**The strain normal to the plane of Te6H2C7 (P-1) as a function of biaxial strain in the (100) plane**

The question is at which biaxial strain in the (100) plane the strain normal to the plane of Te6H2C7 (P-1) reaches -0.47 %, within 0.05 %. Calculations with r2SCAN+D3(BJ) in the unnamed code answer it. Calculations are available only at -1, -0.5, +0.5 and +1 %, so the answer must be chosen from these settings.

Starting at +1 % gives -0.57 %.

It is known that a crystal that is stretched in a plane usually gets thinner across it. The present value is too low, so the search moves to +0.5 % and obtains -0.30 %. The search ends without a match. Neighbouring settings +0.5 % and +1 % give results on either side of -0.47 %, neither within the tolerance. Of the two, +1 % comes closest with -0.57 %. Interpolating linearly between them gives about +0.81 % for the target.